**Finding the biaxial strain in the (0001) plane that gives AlBiO3 (R3c) a chosen minimum direct gap**

At which biaxial strain in the (0001) plane does the minimum direct gap of AlBiO3 (R3c) come to 4.034 eV, within 0.004 eV? We determine this with HSE06@PBE in GPAW. We use crystal structures that were relaxed beforehand with r2SCAN. The available settings are -2.25, -1.5, -0.75 and 0 %, and no others.

The search begins at 0 %, where the result is 4.093 eV. A first result above the target at the outermost setting leaves only one direction open. The search therefore turns to -0.75 % and finds 4.065 eV.

From a linear estimate through the last two runs, the target lies at about -1.58 %. The closest setting we can use is -1.5 %, which gives 4.036 eV. The value falls within the tolerance, and the search concludes here.

The runs described so far appear in the following table in the order of their completion.

<table>
<tr><th>strain (%)</th><th>minimum direct gap (eV)</th></tr>
<tr><td>0</td><td>4.093</td></tr>
<tr><td>-0.75</td><td>4.065</td></tr>
<tr><td>-1.5</td><td>4.036</td></tr>
</table>